In this example we ask which of 10 crystals of space group F-43m that contain tin has a Fermi velocity of 3.023 ×10⁵ m/s, within 0.300 ×10⁵ m/s. The Fermi velocity is calculated for one candidate at a time, using PBEsol in the unnamed plane-wave code.

The table below gives the mean atomic mass of each candidate, which is known in advance.

| candidate | mean atomic mass (u) |
|---|---|
| LiScAuSn | 92 |
| Cu2AgSn | 88 |
| LiInAuSn | 109 |
| Fe2RuSn | 83 |
| Fe2IrSn | 106 |
| Fe2NiSn | 72 |
| Fe2CoSn | 72 |
| LiZnAuSn | 97 |
| LiCdAuSn | 109 |
| Fe2PtSn | 106 |

Among crystals of space group F-43m that contain tin, a higher mean atomic mass has mostly gone together with a higher Fermi velocity in earlier results. This helps us decide which candidate to try next. For the first run we choose LiInAuSn, and obtain 8.716 ×10⁵ m/s. We are above the target, so we look for a lower mean atomic mass. The choice falls on Fe2RuSn, with 83 u, which gives 3.092 ×10⁵ m/s. This crystal therefore meets the target of 3.023 ×10⁵ m/s, and the search is complete. It took two runs.